For Al2In2Sb3As (Imm2), we look for the pressure that brings the lattice parameter b to 5.8474 Å, within 0.0020 Å. The runs are done with PBE in the unnamed code. Runs can only be done at 0, 0.5, 1 and 2 GPa. Nothing in between is available.

Starting at 0 GPa, the calculation returns 5.8507 Å. We know that pressure usually shortens the lattice parameters. With the value so far too high, the next setting to try is 1 GPa. It gives 5.8388 Å.

From a linear estimate through the last two points, the target lies near 0.28 GPa. The closest available setting, 0.5 GPa, yields 5.8461 Å. That is close enough to the target of 5.8474 Å, so the search stops here after three runs.